At which thickness of a film with (10-10) faces does the work function of Nb2AlC (P6_3/mmc) reach 4.09 eV, within 0.01 eV? This is answered with PBEsol calculations in GPAW 26.7.0. The accessible settings are limited to 5.4, 8, 10.7 and 13.4 Å, and no intermediate values can be run.

At 13.4 Å, the first run gives 4.06 eV.

Because the opening run used the extreme setting and fell short of the target, the remaining options all lie on one side of it. Next in line is 10.7 Å, with a result of 4.09 eV.

That result lies within the tolerance, so the search stops here after two runs.